Goal: find the biaxial strain in the (0001) plane at which ZrHf (WC type) has a minimum optical phonon frequency of 70.42 cm⁻¹ within 1.00 cm⁻¹, using PET-OMat-S calculations in UPET. Runs are possible only at -3, -1.5, 0, +1.5 and +3 %.

At 0 %, the first run gives 75.08 cm⁻¹. With the value above target and no direction yet known, a run at -1.5 % follows and yields 70.58 cm⁻¹. This falls within the tolerance, so the search for 70.42 cm⁻¹ ends with two runs.